## A hunt through films with (110) faces for a given ionisation energy

There are 12 films with (110) faces to choose from. We want one with an ionisation energy of 9.38 eV, give or take 0.10 eV. Each candidate is calculated in turn with PBE0@PBE in GPAW 26.7.0. Before these calculations, the structures had been relaxed with r2SCAN. Earlier calculations supply one number per candidate: its band gap. The table gives these numbers.

```
candidate,crystal structure,film,band gap (eV)
RbBr(110),rock salt,14.9 Å,5.6
SrTe(110),rock salt,11.9 Å,2.9
ZrSiO4(110),I4_1/amd,4.7 Å,6.7
Al2InN3(110),Cmc2_1,9.8 Å,3.5
ZnS(110),zinc blende,11.4 Å,4.3
Al3SbAs2(110),–,"12 Å, Sb at the surface",1.7
AgGaS2(110),I-42d,6.0 Å,3.8
CaSe(110),rock salt,6.2 Å,2.9
ZnO(110),zinc blende,9.7 Å,3.5
KCl(110),CsCl type,15.9 Å,6.3
Cs2PtF6(110),Fm-3m,9.5 Å,5.4
Na3BrCl2(110),I4/mmm,8.6 Å,6.7
```

A rule of thumb guides the next pick. In earlier results for films with (110) faces, those with a larger band gap mostly have a higher ionisation energy.

The first candidate is Al3SbAs2(110). Its ionisation energy comes out at 5.45 eV.

That is too low. So the next crystal should have a larger band gap. We pick KCl(110), with 6.3 eV. It gives 6.96 eV.

Too low. ZrSiO4(110) has a larger band gap, namely 6.7 eV, so it comes next. It gives 9.39 eV.

This is the crystal the search was looking for.